## Elastic constant C13 of crystals of three elements: search for a target value

Which of 15 crystals of three elements has an elastic constant C13 of 25 GPa, within 3 GPa? Candidates were calculated one at a time with PBEsol in SIESTA 5.4.2. Values of the mean nearest-neighbour distance from earlier calculations are given below for all candidates.

```
candidate         mean nearest-neighbour distance (Å)
GaCuSe2 (I-42d)                                2.4278
AlInBi2 (P-4m2)                                2.8135
Ba2PI (R-3m)                                   3.2851
Al2PN (P-4m2)                                  2.0678
CdGeN2 (R-3m)                                  1.8838
BaMgSi (P4/nmm)                                3.0171
YScN2 (P4/mmm)                                 2.3390
MgZnO2 (P3m1)                                  1.9774
Sc3BiO6 (R3)                                   2.0909
BaHg2P2 (P-3m1)                                2.7412
MgCdS2 (P3m1)                                  2.4829
CdCN2 (R-3m)                                   1.5329
Ca3Te2Se (P-6m2)                               3.0715
ZnHg2S3 (P3m1)                                 2.4227
NaAlO2 (R-3m)                                  2.0458
```

The candidates were ordered using earlier results for crystals of three elements: in those, a larger mean nearest-neighbour distance mostly meant a lower elastic constant C13. The calculation for NaAlO2, taken first, gave 39 GPa. Too high, so the search moved to a larger mean nearest-neighbour distance, choosing YScN2 at 2.3390 Å. It gave 89 GPa. Against the rule of thumb, YScN2 took the result further from the target. The mean nearest-neighbour distance was clearly not the only factor, and the search continued. Being too high, the result pointed to a larger mean nearest-neighbour distance. Ba2PI (3.2851 Å) was calculated next and gave 21 GPa. Drawing a straight line through the last two results gave a mean nearest-neighbour distance of about 3.2294 Å. Ca3Te2Se, at 3.0715 Å, was closest among those left and gave 26 GPa. This crystal met the target within the tolerance, so the search ended here.